At which biaxial strain in the (001) plane does the minimum direct gap of Ba3In2O6 (I4/mmm) reach 1.457 eV, within 0.010 eV? We answer this with WC calculations in FLEUR. Structures used here come from earlier relaxations with r2SCAN. The setting can take the values -2.4, -1.6, -0.8 and 0 %, and runs at intermediate settings are not possible.

A first run at −1.6 % yields 1.605 eV. The first value is too high, and one point gives no direction. The run at 0 % returns 1.458 eV. The result is close enough to 1.457 eV, and no further runs are needed.